**Searching crystals of space group P4/m that contain oxygen for one with a wanted formation energy**

I looked for a crystal with a formation energy of -3.42 eV/atom, within 0.04 eV/atom, among 9 crystals of space group P4/m that contain oxygen, working through them one at a time with PBEsol in VASP. For each candidate, the volume per atom is known from earlier calculations. Here they are:

```
candidate      volume per atom (Å³)
Sr2HfSnO6                      13.4
Li2NbSbO6                      11.2
Sr2TiSnO6                      12.6
Li2NbVO6                       10.3
Sr2ZrSnO6                      13.6
Sr4Zr3HfO12                    13.7
Sr4ZrHf2TiO12                  13.1
Li2ZrWO6                       11.6
Sr4ZrHf3O12                    13.5
```

In earlier results for crystals of space group P4/m that contain oxygen, the ones with a larger volume per atom mostly have a lower formation energy, so I picked candidates with that in mind.

The first candidate was Sr2HfSnO6, with a formation energy of -2.93 eV/atom. This was too high, which called for a larger volume per atom. I chose Sr4Zr3HfO12 at 13.7 Å³, and the result was -3.43 eV/atom. That makes this crystal the one being looked for, and the search stops here.